For GaInAs2 (P-4m2), the mean nearest-neighbour distance is to be brought to 2.568 Å, within 0.001 Å, by choosing the strain along [110] under uniaxial stress. Calculations with PET-OMat-S in UPET 0.3.1 at different settings settle the question. Calculations are available only at 0, +1, +2 and +3 %, so the answer has to be chosen from among these settings.

The first run, at 0 %, gives 2.557 Å. We know that stretching a crystal usually moves its atoms apart. With the value so far too low, this tells us to continue with +2 %, and that run yields 2.564 Å. On a straight line through the last two points, the target lies at about +3.1 %. The closest setting we can use is +3 %, and there the result is 2.567 Å. With this result inside the tolerance, the search is finished.